For BeGeAs2 (R3m), we look for the share of As replaced by P at which the lattice parameter a equals 6.472 Å within a tolerance of 0.010 Å. The answer is found by running PBE calculations in GPAW at several settings. Calculations in this data set can be run only at 0, 25, 50, 75 and 100 %, and no intermediate settings are available.

Starting at 0 %, the value obtained is 6.700 Å. The search began at one end of the settings, where the result turned out too high. Only one direction was left open after that, and the following run, at 25 %, gave 6.623 Å.

From a straight line through the previous two points, the target should lie at about 74 %. The run at 75 %, the closest setting available, returns 6.479 Å. As this lies within the tolerance of the target, the search ended at this point.